## Adjusting the band gap of CdS (zinc blende) by varying the thickness of a film with (110) faces

Here the aim is to adjust the thickness of a film with (110) faces until the band gap of CdS (zinc blende) comes within 0.04 eV of 1.53 eV. Each run is a calculation with PBE in GPAW 26.7.0 with local orbitals. The calculations can be carried out only at the following settings: 4.2, 8.4, 12.5 and 16.7 Å.

A first calculation is made at 4.2 Å. The result is 2.27 eV. Since the first run sat at the edge of the available settings and its value was too high, the remaining settings all lie on one side. Of these, 12.5 Å is tried next and gives 1.52 eV. This lies within the tolerance, and we stop the search at this point.